To find which of 8 crystals of space group I-4 comes within 0.100 eV of a minimum direct gap of 3.416 eV, I ran PBE in Quantum ESPRESSO for one candidate at a time. Below is the formation energy of each candidate, taken from earlier calculations.

\begin{tabular}{lr}
\hline
candidate & formation energy (eV/atom) \\
\hline
Ti5SiN8 & -1.186 \\
Sc2CdS4 & -1.355 \\
TiSi5N8 & -0.993 \\
KIn2AgS4 & -0.642 \\
ZrHfSi2O8 & -3.079 \\
TiCu2PbSe4 & -0.501 \\
ZnIn2Se4 & -0.598 \\
CaHfTiPbO6 & -2.815 \\
\hline
\end{tabular}

In earlier results for crystals of space group I-4, the minimum direct gap was mostly smaller where the formation energy was higher. I took this as the guide for the search.

The search begins with TiCu2PbSe4, whose minimum direct gap is 0.760 eV. Since the value is too low, the next choice is ZrHfSi2O8, whose formation energy is lower at -3.079 eV/atom. The result is 4.465 eV. Too high. I moved to a higher formation energy with CaHfTiPbO6 (-2.815 eV/atom), which gives 2.701 eV. After three runs, I have stopped the search with nothing found. The results and the search rule put the formation energy of the wanted crystal between -3.079 eV/atom and -2.815 eV/atom, with 3.416 eV as the aim, but no candidate left untried lies in that interval. The closest was CaHfTiPbO6, with 2.701 eV.